At which biaxial strain in the (0001) plane does the minimum direct gap of W2Mo2Se7S (P3m1) come to 1.062 eV, within 0.010 eV? Calculations with optB88-vdW, run in CP2K 2026.2, are used to answer this. The crystal structures had been relaxed with a different method, PBE+D3(BJ), before these calculations. Only the settings -2.4, -1.6, -0.8 and 0 % can be used for runs.

The first run is made at 0 %. Result: 0.772 eV. An extreme setting was used first and produced a result below the target. Only one side of the range is left to search. -0.8 % gave 0.863 eV. A straight line through the last two runs reaches the target at about -2.55 %. The nearest available setting, -2.4 %, gives 1.063 eV. This is close enough to the target. The search was completed in three runs.